For HC (Pbca), the biaxial strain in the (010) plane is to be found at which the minimum direct gap equals 4.341 eV within 0.005 eV. To this end, a series of calculations is performed in VASP with LDA. Prior to these calculations, the crystal structures were relaxed with r2SCAN+D3(BJ). Runs were possible at 0, +0.75, +1.5 and +2.25 % only, and the discussion below is confined to these settings.

Beginning at +1.5 %, the first run returns 4.321 eV. The value lies below the target. To establish the direction of the dependence, the calculation is repeated at +0.75 %, where the result is 4.344 eV. With this result, the target of 4.341 eV is met within the tolerance, and the search concludes after two runs. An interpolation between the runs places the exact value of 4.341 eV at approximately +0.848 %.